## Finding the thickness of a film with (001) faces that sets the mean nearest-neighbour distance of Ni2Pd (C2/c)

Target: a mean nearest-neighbour distance of 2.526 Å for Ni2Pd (C2/c), within 0.001 Å. Setting: thickness of a film with (001) faces. Method: PET-OMat-S in UPET. Calculations are available only at 4.2, 6.3, 8.4 and 10.5 Å.

The first run, at 4.2 Å, gives 2.469 Å. The search began at an end of the available settings. That result falls short of the target. The next candidate is 6.3 Å, on the only side left. It yields 2.522 Å. The direction is right. The step was not large enough, so we continue to 8.4 Å. It gives 2.523 Å. This moves toward the target but falls short. At 10.5 Å, further on, the result is 2.526 Å. The result lies within the tolerance. The search ends after four runs.

A full list of the runs, in order, is given below.

<table>
<tr><th>thickness (Å)</th><th>mean nearest-neighbour distance (Å)</th></tr>
<tr><td>4.2</td><td>2.469</td></tr>
<tr><td>6.3</td><td>2.522</td></tr>
<tr><td>8.4</td><td>2.523</td></tr>
<tr><td>10.5</td><td>2.526</td></tr>
</table>